Which of 10 crystals that contain iridium has a c-axis phonon-limited resistivity at 300 K of 6.34 μΩ cm, within 0.70 μΩ cm? The c-axis phonon-limited resistivity at 300 K is calculated for one candidate at a time, with PBEsol in the unnamed plane-wave code.

The Drude plasma energy of every candidate is known from earlier calculations. We list them below.

```
candidate	Drude plasma energy (eV)
TaCuIr2 (P4/mmm)	3.56
CuPtIrRu (P4mm)	5.94
NiIrGe (P4/nmm)	3.56
IrRu (R-3m)	9.94
Hf2Al3Ir (R-3m)	3.94
TaAlIr2 (P4/mmm)	6.76
Al4CuIr (I422)	5.68
NiIr (R-3m)	7.54
AlGaIr2 (P4/mmm)	4.70
IrSn (NiAs type)	6.28
```

Earlier results for crystals that contain iridium show a trend. Those with a higher Drude plasma energy mostly have a lower c-axis phonon-limited resistivity at 300 K. We use this to guide the choice. First, Al4CuIr is calculated. The result is 25.26 μΩ cm. Since the value is too high, we move to a higher Drude plasma energy. The candidate is NiIr (7.54 eV), which gives 9.62 μΩ cm. This is too high, so the next candidate has a higher Drude plasma energy: IrRu, with 9.94 eV. It gives 6.22 μΩ cm. This matches the target of 6.34 μΩ cm. The search stops with this crystal.